**Crystals that contain niobium screened for a given volume per atom**

Which of 10 crystals that contain niobium has a volume per atom of 26.66 Å³, within 0.60 Å³? Candidates were calculated one at a time with vdW-DF-cx in VASP. Known values of the mean atomic mass for the candidates were as follows:

| candidate | mean atomic mass (u) |
|---|---|
| Zr2HfNbN4 (P-6m2) | 63.73 |
| TiNbAl10 (P312) | 34.22 |
| NbWSe4 (P-6m2) | 98.77 |
| NbV3W2C3 (R3) | 72.16 |
| NbAl10Mo (P312) | 38.22 |
| NbWSe2S2 (P-6m2) | 83.13 |
| HfNbV2N4 (P-6m2) | 53.66 |
| NbTe2 (R3m) | 116.04 |
| Nb2CoNi2Si4 (P3m1) | 52.72 |
| NbAu3Se4 (P-43m) | 124.96 |

The candidates were ordered using earlier results for crystals that contain niobium: in those, a higher mean atomic mass mostly meant a larger volume per atom.

1. For NbV3W2C3, the first candidate, the volume per atom came out as 11.80 Å³.
2. Since the value fell short of the target, NbAu3Se4, with its higher mean atomic mass of 124.96 u, was taken next, giving 26.87 Å³.

This one fell within the tolerance and was taken as the result of the search for 26.66 Å³.